## SiPbC2 (P3m1): biaxial strain in the (10-10) plane required for a target maximum zone-centre phonon frequency without LO shift

At which biaxial strain in the (10-10) plane does the maximum zone-centre phonon frequency without LO shift of SiPbC2 (P3m1) come to 778.94 cm⁻¹, within 2.00 cm⁻¹? This is determined with PET-OMat-S in UPET 0.3.1. Calculations are available only at -1.5, -1, -0.5 and 0 %.

A first run at 0 % gives 766.77 cm⁻¹.
The value from the first run, made at an extreme setting, is below the target. The search therefore moves to the settings on one side, starting with -0.5 %, which gives 780.20 cm⁻¹.
The target of 778.94 cm⁻¹ is thus met within tolerance, after two runs.